The task here is to find, among 12 crystals of space group R-3m, a crystal whose phonon-limited resistivity at 300 K is 23.6 μΩ cm within 1.0 μΩ cm. Each candidate is calculated in turn with PBEsol in the unnamed plane-wave code.

Earlier calculations provide the Fermi velocity of every candidate. These values are collected in the following table.

```json
[
  {"candidate": "Ti2CN", "mean Fermi velocity (×10⁵ m/s)": 6.14},
  {"candidate": "CaGe2", "mean Fermi velocity (×10⁵ m/s)": 4.57},
  {"candidate": "Sc2AsSe", "mean Fermi velocity (×10⁵ m/s)": 5.83},
  {"candidate": "Hf2C", "mean Fermi velocity (×10⁵ m/s)": 3.92},
  {"candidate": "AlInP2", "mean Fermi velocity (×10⁵ m/s)": 5.81},
  {"candidate": "ScTiN2", "mean Fermi velocity (×10⁵ m/s)": 5.97},
  {"candidate": "TiTaC2", "mean Fermi velocity (×10⁵ m/s)": 6.82},
  {"candidate": "ZrAlC2", "mean Fermi velocity (×10⁵ m/s)": 4.44},
  {"candidate": "TiNbC2", "mean Fermi velocity (×10⁵ m/s)": 6.21},
  {"candidate": "Sc2GeS", "mean Fermi velocity (×10⁵ m/s)": 4.26},
  {"candidate": "TiAlC2", "mean Fermi velocity (×10⁵ m/s)": 4.67},
  {"candidate": "TiVC2", "mean Fermi velocity (×10⁵ m/s)": 4.19}
]
```

We know from earlier results that, within crystals of space group R-3m, a higher Fermi velocity usually comes with a lower phonon-limited resistivity at 300 K, and we let this guide the choice.

1. For TiAlC2, the first candidate, the calculation yields 14.5 μΩ cm.
2. This is too low, so the next candidate should have a lower Fermi velocity. We take Hf2C, with a Fermi velocity of 3.92 ×10⁵ m/s, and obtain 23.6 μΩ cm.

This value lies within the tolerance of the target, so this crystal is the one we were looking for.